We wish to know the pressure at which the band gap of BN (P6_3/mmc) comes to 2.56 eV, give or take 0.04 eV. Calculations with GFN1-xTB, carried out in tblite 0.8.0, will settle the question. We are restricted to the settings 0, 1.5, 3 and 4.5 GPa, since runs are possible at these and at no others.

We begin at 0 GPa and obtain 3.35 eV. The opening run, at an extreme setting, gave too high a value. That leaves settings on a single side. Next is 3 GPa, with a result of 2.72 eV.

We moved in the right direction but fell short, and the next run is therefore at 4.5 GPa. It yields 2.55 eV. This meets the target of 2.56 eV within the tolerance, and the search ends after three runs. By interpolation between the runs made, the value would equal 2.56 eV at roughly 4.41 GPa.